Which of the films with (10-11) faces has the wanted surface energy

The question is which of 15 films with (10-11) faces has a surface energy of 0.814 J/m², within 0.050 J/m². The surface energy is calculated with PBE in VASP 6.6.1, one candidate at a time.

For each candidate, the mean nearest-neighbour distance is known from previous calculations:

```
candidate        crystal structure    film  mean nearest-neighbour distance (Å)
Bi(10-11)                     R-3m  11.3 Å                                3.124
AlCu(10-11)                   R-3m   4.8 Å                                2.467
Ge(10-11)                 P6_3/mmc   9.3 Å                                2.837
IrRu(10-11)                   R-3m   9.4 Å                                2.626
Mg3Cd(10-11)              P6_3/mmc  14.9 Å                                3.078
ZnSnO3(10-11)                  R-3   8.9 Å                                2.010
In2Sb3(10-11)                P-3m1  14.3 Å                                3.008
Pt3Te4(10-11)                 R-3m   6.9 Å                                2.620
LiNbO3(10-11)                  R-3  17.3 Å                                1.916
MgAl4(10-11)                  R-3m   5.0 Å                                2.670
AlAg(10-11)                   R-3m   7.7 Å                                2.691
CaZn2Sb2(10-11)              P-3m1  10.4 Å                                2.759
Hf2P2S(10-11)                P-3m1   9.3 Å                                2.474
Al(10-11)                 P6_3/mmc   7.8 Å                                2.801
BaMg2Sb2(10-11)              P-3m1  11.2 Å                                2.945
```

The choice of candidates rests on earlier results for films with (10-11) faces: those with a larger mean nearest-neighbour distance mostly have a lower surface energy.

For Mg3Cd(10-11), the first candidate, the result is 0.724 J/m². The value is too low, so a smaller mean nearest-neighbour distance is needed. In2Sb3(10-11), at 3.008 Å, gives 0.206 J/m². Against the rule of thumb, In2Sb3(10-11) moved the value away from the target. The mean nearest-neighbour distance evidently does not decide alone. I continued from there. Since the value is too low, the next choice is MgAl4(10-11), whose mean nearest-neighbour distance is smaller at 2.670 Å. The result is 0.799 J/m². This is the crystal I was looking for, so the search ends here.